At which biaxial strain in the (001) plane does the volume per atom of ScH2 (fluorite) reach 9.035 Å³, within 0.020 Å³? Calculations with PBEsol in VASP can answer this. Runs were possible at a fixed set of settings only. These were 0, +1, +2 and +3 %.

We start at +1 %. The result is 8.916 Å³. It is known that stretching a crystal usually gives it more volume. With the value too low, the search turns to +3 %. The result there is 9.127 Å³. A straight line through the last two runs hits the target at about +2.1 %. The nearest available setting is +2 %. It gives 9.023 Å³. The target is reached, and the search ends after three runs.